Finding the biaxial strain in the (001) plane that gives Mn2CoNiP2 (Pmn2_1) a chosen density

Suppose we need the density of Mn2CoNiP2 (Pmn2_1) to be 7.104 g/cm³, within 0.020 g/cm³. We find the biaxial strain in the (001) plane that achieves this by calculating with PBEsol in Quantum ESPRESSO 7.5 at one setting after another. Keep in mind that the search is limited to the settings 0, +1.5, +3 and +4.5 %, because runs can only be carried out at these.

Our first calculation is at +1.5 %. The result is 7.232 g/cm³. The result so far is too high. Since stretching a crystal usually lowers its density, the next setting should lie on the side that corrects this, so we ran +3 %, which gave 7.093 g/cm³. This result meets the target within the tolerance, so we stopped the search at this point. To reach 7.104 g/cm³ exactly, one would need about +2.88 %, as interpolation between the runs shows.